**Finding a crystal with a chosen elastic constant C12 among crystals with the half-Heusler structure**

Using PET-OMAD-S in UPET, we work through 11 crystals with the half-Heusler structure, one at a time, in search of an elastic constant C12 of 29 GPa within 3 GPa. Earlier calculations give the mean nearest-neighbour distance of each candidate, as the following table lists.

| candidate | mean nearest-neighbour distance (Å) |
|---|---|
| MgCdGe | 2.76 |
| NbFeAs | 2.45 |
| LiTlGe | 2.78 |
| YZnPb | 2.88 |
| InAgAu | 2.76 |
| LiInGe | 2.72 |
| ZnAgSb | 2.75 |
| GaAgC | 2.36 |
| MgInGe | 2.86 |
| MgNiAs | 2.48 |
| LiMgSb | 2.86 |

Earlier results for crystals with the half-Heusler structure show that those with a larger mean nearest-neighbour distance mostly have a lower elastic constant C12. This guides the choice of candidates.

We calculate MgNiAs first and obtain 78 GPa.

The value exceeds the target, so we move to MgCdGe, whose mean nearest-neighbour distance of 2.76 Å is larger. It gives 41 GPa.

The result is too high. A larger mean nearest-neighbour distance points to LiMgSb, with 2.86 Å, and the calculation gives 24 GPa.

Since the result is too low, the next candidate has a smaller mean nearest-neighbour distance. We choose LiTlGe (2.78 Å) and obtain 31 GPa.

With this value within the tolerance, the search has found its crystal after four runs.